Which of 9 crystals of space group P-6m2 that contain sulfur has a band gap of 1.207 eV, within 0.030 eV? The band gap is calculated with rSCAN in VASP, one candidate at a time. The geometries used here had been relaxed with PBE. Each candidate is listed below with its mean atomic mass, which is already known.

```
candidate  mean atomic mass (u)
Ti3SeS2                   47.78
La2Se2S                   93.56
La2ZrS2N2                 65.88
AlGaIn2S6                 51.87
Sc2Se2S                   55.98
Gd2Se2S                  100.90
Lu2ZrS2N2                 76.19
Y2Se2S                    73.56
Y2ZrS2N2                  51.60
```

In earlier results for crystals of space group P-6m2 that contain sulfur, the band gap is mostly larger when the mean atomic mass is higher. This relation is used to select the next candidate.

1. For Sc2Se2S, the first candidate, the band gap comes out as 0.377 eV.
2. Too low. Moving to a higher mean atomic mass, the next candidate is La2Se2S (93.56 u), with a result of 1.505 eV.
3. Too high. Moving to a lower mean atomic mass, the next candidate is Lu2ZrS2N2 (76.19 u), with a result of 1.210 eV.

This crystal therefore meets the criterion, and the search stops after three runs.